**Finding the strain along [0001] under uniaxial stress that gives ScInCdO4 (R3m) a desired minimum direct gap**

For ScInCdO4 (R3m), the strain along [0001] under uniaxial stress is sought at which its minimum direct gap comes to 1.692 eV, within 0.008 eV, by means of r2SCAN calculations performed with the unnamed plane-wave code. The crystal structures used in these calculations had previously been relaxed with PBE. Calculations are available only at -1.5, 0, +1.5 and +3 %, so the answer can be given only in terms of these settings.

A first calculation at 0 % gives a value of 1.642 eV. The value lies below the target, but one run alone cannot show which way to go, and a second run at +1.5 % therefore follows. It gives 1.587 eV. Drawing a straight line through the two most recent runs places the target at roughly −1.4 %, so the next run is made at the nearest available setting, −1.5 %, and gives 1.694 eV. This falls within the tolerance around the target of 1.692 eV, so the search closes after three runs.

For reference, the table that follows lists every run discussed so far, arranged in the sequence in which it was performed.

```
strain (%),minimum direct gap (eV)
0,1.642
1.5,1.587
-1.5,1.694
```